### Search over biaxial strain in the (0001) plane for a wanted maximum zone-centre phonon frequency without LO shift of CaGa2P2 (P6_3/mmc)

It was to be found at which biaxial strain in the (0001) plane the maximum zone-centre phonon frequency without LO shift of CaGa2P2 (P6_3/mmc) comes to 304.8 cm⁻¹, within 0.8 cm⁻¹. For this, calculations were run with PBE in VASP. The answer has to be looked for among 0, +0.8, +1.6 and +2.4 %, since runs are possible at these settings only.

A value of 315.1 cm⁻¹ was obtained from the first run, at 0 %. Since the first run already used an extreme setting and its value came out too high, the search could only continue in one direction. The next run was made at +0.8 %, which gave 310.1 cm⁻¹. A straight line through the last two runs reaches the target at about +1.65 %. The nearest available setting, +1.6 %, was run next and gave 305.1 cm⁻¹. The target is met at +1.6 %, where 305.1 cm⁻¹ was obtained. Three runs were needed in all.